r2SCAN calculations with GPAW 26.7.0 locate the pressure giving K2Te (antifluorite) a density of 3.03 g/cm³ (tolerance 0.03 g/cm³). The accessible settings are restricted to 0, 1, 2 and 4 GPa.

We begin at 0 GPa and obtain 2.52 g/cm³.

The current value is too low, and pressure raises the density. The search therefore moves to 2 GPa, with 2.81 g/cm³.

From a straight line through the last two points, the target lies near 3.5 GPa. The run at 4 GPa, closest to it, yields 3.03 g/cm³.

With this result within tolerance, the search for 3.03 g/cm³ ends.

Runs are summarized below in the sequence in which they were carried out.

```
pressure (GPa)  density (g/cm³)
0                          2.52
2                          2.81
4                          3.03
```